For AlAs (zinc blende), the question was at which pressure its band gap would equal 1.41 eV, to within 0.01 eV. Runs with PBE in VASP 6.6.1 were made to answer it. Runs were possible at 0, 2, 4 and 6 GPa and at no intermediate or further settings.

Starting at 0 GPa, the first result was 1.50 eV.

At the outermost setting the value was too high. This left the settings on one side only, and of these 2 GPa was taken next. It gave 1.45 eV.

A straight line through the last two runs reached the target at about 3.6 GPa. The nearest available setting was 4 GPa, which gave 1.41 eV.

This met the target within the tolerance, which concluded the search.